This search varies the biaxial strain in the (0001) plane for ZrHf2Se6 (P-3m1) until its volume per atom comes within 0.1 Å³ of 23.1 Å³. Each run uses PBE+D3(BJ) in GPAW. Runs are possible only at -3, -2, -1 and 0 %.

We start at 0 % and get 24.3 Å³. The current result is too high. It is known that stretching a crystal usually gives it more volume. This points to −1 %, which gives 23.9 Å³. By a straight line through the two latest runs, the target falls at about −3.0 %. The closest setting, −3 %, yields 23.1 Å³. The value falls within the tolerance. No further run is needed.